**Finding a target formation energy among crystals that contain magnesium**

Candidates are 11 crystals that contain magnesium. Want formation energy at −1.044 eV/atom, within 0.050 eV/atom. PBE+D3(BJ) in Quantum ESPRESSO 7.5, one at a time.

Each candidate already has a calculated mean nearest-neighbour distance. The values are below.

| candidate | structure | mean nearest-neighbour distance (Å) |
|---|---|---|
| Mg3ZnSe4 | Pm-3m | 2.696 |
| MgH2O2 | P-3m1 | 1.203 |
| Mg3ZnO4 | Pm-3m | 2.117 |
| MgCdCl4 | P2/m | 2.541 |
| Mg3ZnS4 | Pm-3m | 2.563 |
| MgS | rock salt | 2.576 |
| Mg3As2 | P-3m1 | 2.648 |
| MgB2Cl8 | P-3m1 | 1.909 |
| Mg2ZnCl6 | C2/m | 2.482 |
| Mg3Sb2 | P-3m1 | 2.858 |
| MgSnO2 | P4/nmm | 2.062 |

Earlier results on crystals that contain magnesium: mean nearest-neighbour distance and formation energy mostly rise together. A larger mean nearest-neighbour distance usually means a higher formation energy. This guides which candidate to try. MgS first. Result: −1.618 eV/atom. Under target, so larger mean nearest-neighbour distance next. Candidate Mg3Sb2, mean nearest-neighbour distance 2.858 Å. Result: −0.368 eV/atom. Linear estimate for mean nearest-neighbour distance: 2.705 Å. Mg3ZnSe4 is closest among those left, with 2.696 Å. Value −1.069 eV/atom. This is the one. We stop here.